This search covers 9 point defects in crystals that contain zirconium. The goal is a substitution energy of 6.87 eV, within 0.30 eV. Each candidate is calculated in turn with r2SCAN in the unnamed plane-wave code.

Each candidate has a known change in volume per atom from previous calculations. The table shows these values.

| candidate | crystal structure | defect | change in volume (%) |
|---|---|---|---|
| ZrO2 | P2_1/c | Ca-doped, cell of 24 atoms | 2.18 |
| Ba2ZrNbO6 | P4/mmm | F-doped, cell of 40 atoms | 0.71 |
| Ba3ZrHf2O9 | P4/mmm | Bi-doped, cell of 30 atoms | 2.19 |
| BaZrO3 | I4/mcm | Bi-doped, cell of 40 atoms | 1.39 |
| ZrMoN2 | P-6m2 | O-doped, cell of 36 atoms | 0.30 |
| Ba2ZrRuO6 | P4/mmm | Ca-doped, cell of 40 atoms | -0.77 |
| Ba2ZrO4 | I4/mmm | Cs-doped, cell of 35 atoms | 1.08 |
| Zr3AlIn2 | P4/mmm | Tl-doped, cell of 24 atoms | 1.34 |
| Zr2TaSiC4 | P3m1 | P-doped, cell of 32 atoms | -0.11 |

Candidates are chosen with one trend in mind. In earlier results for point defects in crystals that contain zirconium, those with a larger change in volume per atom mostly show a higher substitution energy. First, Tl-doped Zr3AlIn2 is calculated. It gives 0.86 eV. The value is too low. The next crystal, Bi-doped Ba3ZrHf2O9, has a larger change in volume per atom of 2.19 %. The result is 9.05 eV. The linear estimate for the change in volume per atom is about 1.96 %. Of the remaining crystals, Ca-doped ZrO2 is closest, at 2.18 %. The value is 6.88 eV. This crystal reaches 6.87 eV within the tolerance. The search stops here.